The aim is to find the pressure at which SiO2 (rutile) has a band gap of 8.48 eV to within 0.02 eV. Each run is a G0W0@PBEsol calculation in VASP. The crystal structures had been relaxed with PBEsol before these calculations. No settings other than 0, 2, 4 and 8 GPa can be run.

The search begins at 0 GPa, with a result of 8.25 eV. Since the first run, at the extreme setting, came out too low, the search can only move in one direction. 4 GPa comes next and gives 8.49 eV.

This meets the target within the tolerance, which ends the search. The interpolated setting for exactly 8.48 eV is about 3.83 GPa.